Which of 12 crystals of three elements has a maximum zone-centre phonon frequency without LO shift of 158.37 cm⁻¹, within 10.00 cm⁻¹? The maximum zone-centre phonon frequency without LO shift is calculated with PBEsol in the unnamed code, one candidate at a time. The mean atomic mass is already known for each candidate and is listed below.

| candidate | structure | mean atomic mass (u) |
|---|---|---|
| Zn2TeS | R3m | 72.60 |
| HfGeN2 | P-6m2 | 69.78 |
| V2Pb3O7 | I4/mmm | 69.62 |
| YBiO4 | C2/c | 60.31 |
| NbIr2Mo5 | P-4m2 | 119.64 |
| TaNb3C4 | Pm-3m | 63.46 |
| TiAlRu | I4mm | 58.64 |
| Ti3Ru2Mo | P4/mmm | 73.62 |
| Al2CuAu | P3m1 | 78.62 |
| TiNbMo2 | Cmmm | 83.17 |
| Al5AsN4 | I-4 | 26.59 |
| Pb2TeSe | R3m | 155.24 |

Previous calculations on crystals of three elements show a tendency for the maximum zone-centre phonon frequency without LO shift to be lower when the mean atomic mass is higher, and this informs the selection. First, Zn2TeS is calculated, giving 297.87 cm⁻¹. The value lies above the target. The next candidate has a higher mean atomic mass: TiNbMo2, at 83.17 u, which gives 246.56 cm⁻¹. As the value is above the target, NbIr2Mo5 is tried next, having a higher mean atomic mass (119.64 u). It yields 322.08 cm⁻¹. Contrary to expectation, the result for NbIr2Mo5 moved away from the target. This shows that the mean atomic mass alone is not decisive. The search proceeds. As the value is above the target, Pb2TeSe is tried next, having a higher mean atomic mass (155.24 u). It yields 152.11 cm⁻¹. This matches the target of 158.37 cm⁻¹ within the tolerance, so the search is complete.